The aim was to find which of 13 crystals of space group P4/mmm had a maximum zone-centre phonon frequency without LO shift of 346 cm⁻¹, within 20 cm⁻¹. The maximum zone-centre phonon frequency without LO shift was calculated for one candidate at a time with PET-OMat-S in UPET. The following table lists the mean atomic mass of each candidate, which was known before any calculation.

```
candidate	mean atomic mass (u)
Fe5Ni2Pt3	98.2
TaNbNi6	78.3
Sr2VGaO6	39.2
Re6GePbC2	142.1
Al4CoNiPt2	77.0
Mn6SiGe	53.8
NaBiS2	74.0
TaNb3	114.9
Y2NiSiO6	36.1
Ti2AlAg	57.6
Co2NiIr	92.2
Y2AlFeO6	35.7
Ba2TaRuO6	65.3
```

Among crystals of space group P4/mmm, a higher mean atomic mass mostly went with a lower maximum zone-centre phonon frequency without LO shift in earlier results, and the search made use of this.

The first calculation, for NaBiS2, gave a maximum zone-centre phonon frequency without LO shift of 254 cm⁻¹. To raise the value, a lower mean atomic mass was needed. Ti2AlAg, with a mean atomic mass of 57.6 u, came next and gave 319 cm⁻¹. A straight line through the last two results put the target at a mean atomic mass of about 50.8 u. Of the crystals left, Mn6SiGe came nearest (53.8 u), and it gave 345 cm⁻¹. This crystal satisfied the target within the tolerance, and no further candidates were checked.